I looked for a crystal among 9 crystals of space group P1 that contain nitrogen with a band gap of 2.399 eV within 0.100 eV, calculating one candidate at a time with PBE0@PBE in GPAW 26.7.0. Structure relaxation was done earlier, with PBE. Below is the mean atomic mass of each candidate, which is already known.

| candidate | mean atomic mass (u) |
|---|---|
| AlGa2In3N6 | 49.6 |
| HfSi2GeN4O2 | 39.5 |
| SiGe3N4O2 | 33.4 |
| MgSi2Ge2Sn3N8 | 43.4 |
| Al2GaInN4 | 36.8 |
| Zn4SiGeSn2N8 | 44.5 |
| MgSiGeSnN4 | 37.5 |
| Mg3Si2Ge2SnN8 | 31.6 |
| Si3GeN4O2 | 24.5 |

The choice of candidates rests on earlier results for crystals of space group P1 that contain nitrogen: those with a higher mean atomic mass mostly have a smaller band gap.

For MgSiGeSnN4, the first candidate, the result is 3.122 eV.

Since the value is too high, the next choice is HfSi2GeN4O2, whose mean atomic mass is higher at 39.5 u. The result is 5.762 eV.

Contrary to expectation from mean atomic mass, the result for HfSi2GeN4O2 lies further from the target. The search continues with another candidate. Since the value is too high, the next choice is AlGa2In3N6, whose mean atomic mass is higher at 49.6 u. The result is 2.413 eV.

This is the crystal in question. The search is finished after three runs.